# Maximum gap near the Fermi level of Ga3AlAs4 (Amm2) as a function of share of As replaced by Ge

The question addressed here is which share of As replaced by Ge gives Ga3AlAs4 (Amm2) a maximum gap near the Fermi level of 0.79 eV, with a tolerance of 0.01 eV. The answer is obtained from PBE+D3(BJ) calculations in SIESTA. The atomic positions and cell parameters were fixed at the result of a preceding relaxation with PBEsol. Runs can be carried out at 0, 4.17, 6.25 and 12.5 % only.

A first calculation is carried out at 6.25 %. It gives 0.66 eV. As the value is too low and its dependence on the setting is not yet known, the next run is made at 12.5 %, with the result 0.54 eV. The direction of the last step was wrong. A run at 4.17 %, on the opposite side, yields 0.77 eV. Since the previous step moved toward the target without reaching it, the setting is advanced to 0 %, where the result is 0.79 eV. With 0.79 eV at 0 %, the target is reached, and no further runs are required.

A complete record of the runs described above, in the order of execution, is given below.

\begin{tabular}{lr}
\hline
share replaced (\%) & max. gap near the Fermi level (eV) \\
\hline
6.25 & 0.66 \\
12.5 & 0.54 \\
4.17 & 0.77 \\
0 & 0.79 \\
\hline
\end{tabular}